### Adjusting strain along [100] under uniaxial stress to reach a target volume per atom in WO3 (Cmcm)

For WO3 (Cmcm), the strain along [100] under uniaxial stress is varied until the volume per atom comes to 14.43 Å³ within 0.01 Å³, with each run calculated by MACE-MPA-0 in MACE 0.3.16. We can run the calculations at -3, -2, -1 and 0 %, and at no other settings.

At 0 %, the first result is 14.47 Å³. The value so far is too high. Because stretching a crystal usually gives it more volume, the next run uses -2 %, which gives 14.36 Å³. From the last two runs, a straight line puts the target at about -0.7 %. Closest to that is -1 %, with a result of 14.41 Å³. At this point the search stops with no setting inside the tolerance. For the neighbours -1 % and 0 % the results enclose 14.43 Å³, and the nearer one is -1 %, with 14.41 Å³. Drawing a straight line between the two results gives about -0.7 % for the target.